# Which strain along [1-100] under uniaxial stress gives the wanted volume per atom for MoTeSe (P-6m2)

The volume per atom of MoTeSe (P-6m2) should come to 22.016 Å³, within 0.020 Å³. I search over the strain along [1-100] under uniaxial stress, with PBE+D3(BJ) in VASP. Only 0, +0.75, +1.5 and +2.25 % can be computed, so I stay with those.

I start at 0 %. It gives 21.825 Å³. I need to correct a value that is too low. Given that stretching a crystal usually gives it more volume, the setting to try is +0.75 %. It yields 21.926 Å³.

A linear estimate gives about +1.42 %. I take +1.5 %, the nearest setting, and get 22.029 Å³. That is within the tolerance, so I stop here.